## How to screen crystals of space group R3c for a target formation energy

Here we look for a crystal with a formation energy of -0.832 eV/atom, within 0.080 eV/atom, among 11 crystals of space group R3c. One candidate at a time is calculated with WC using SIESTA. Here is the volume per atom of every candidate, taken from earlier calculations:

```
candidate  volume per atom (Å³)
Ag3PO3                   13.283
ZnSiTe3                  25.878
Ag3AsO3                  13.921
BiFeO3                   12.122
RuBiO3                   11.932
AlBiO3                   10.974
AlInS3                   19.617
AlGaO3                    9.210
ZnSiS3                   16.802
LiTaO3                   10.545
MnRuO3                   10.014
```

What do earlier results for crystals of space group R3c tell us? Mostly, a larger volume per atom goes together with a higher formation energy, and we will let this guide the choice. As a first try, AlGaO3 gives -2.542 eV/atom. Because the result is too low, we choose AlInS3, whose volume per atom of 19.617 Å³ is larger. Its result is -0.894 eV/atom. That value is close enough to the target of -0.832 eV/atom, and this crystal is the one the search was after. It took two runs.